Target: a density of 3.95 g/cm³ within 0.20 g/cm³. Candidates: 11 crystals of space group P4/mmm. Calculations: PBE, the unnamed code, one at a time. The table gives the known mean atomic mass of each candidate.

```
candidate	mean atomic mass (u)
LiAl4O	22
GaIn5P6	69
SrTlW	159
Zr5TiC6	48
GaMo	83
ZnTlO2	75
Zn4C	55
Ga3O2	48
MgSn6N	94
CrMoGe4	73
SrAlMo4	83
```

The choice is guided by earlier results for crystals of space group P4/mmm, in which those with a higher mean atomic mass mostly also have a higher density. First, GaIn5P6. Result: 5.55 g/cm³. Above the target, so the choice moves to a lower mean atomic mass. Ga3O2 (48 u) gives 3.85 g/cm³. The target is 3.95 g/cm³, and this crystal meets it. Total: two runs.